Crystals of three elements: selection by minimum direct gap

Search among 11 crystals of three elements for a minimum direct gap of 2.63 eV (tolerance 0.09 eV). Each candidate run separately, rev-vdW-DF2 in VASP. Known values of volume per atom from previous calculations, per candidate:

| candidate | structure | volume per atom (Å³) |
|---|---|---|
| ZnPTe3 | R-3 | 28.24 |
| Sc4Te5Se | Cm | 28.18 |
| WMoTe4 | Pmmn | 25.42 |
| WTeSe | P-6m2 | 22.92 |
| AlB7N8 | Pmm2 | 9.44 |
| V2PbO6 | C2/m | 14.23 |
| Mo2Te3S | Cm | 23.65 |
| HfWO5 | Pmc2_1 | 16.21 |
| NbInF8 | Amm2 | 12.74 |
| InAlN2 | Pmma | 16.95 |
| ZrHf2Se6 | C2/m | 24.94 |

The choice of candidates relies on earlier results for crystals of three elements, in which a larger volume per atom has mostly come with a smaller minimum direct gap.

Sc4Te5Se first. Result 0.39 eV. This is too low, so the next candidate has a smaller volume per atom: V2PbO6, with 14.23 Å³. It gives 2.07 eV. Linear estimate: volume per atom about 9.58 Å³. Closest remaining candidate AlB7N8 (9.44 Å³): 2.65 eV. This crystal fits. No further candidates checked.